### Co3Ir2 (R-3m): determination of the share of Ir replaced by Pd that yields a specified density

Calculations with PBEsol in VASP 6.6.1 were used to establish at which share of Ir replaced by Pd the density of Co3Ir2 (R-3m) comes to 11.7 g/cm³, with a tolerance of 0.2 g/cm³. Only the settings 0, 25, 50, 75 and 100 % can be used for the runs.

Starting at 25 % gave 14.1 g/cm³. A value above the target was obtained, and one run alone gives no direction, so 75 % was tried next, with the result 11.7 g/cm³. This is within the tolerance of the target, and the search was ended after two runs.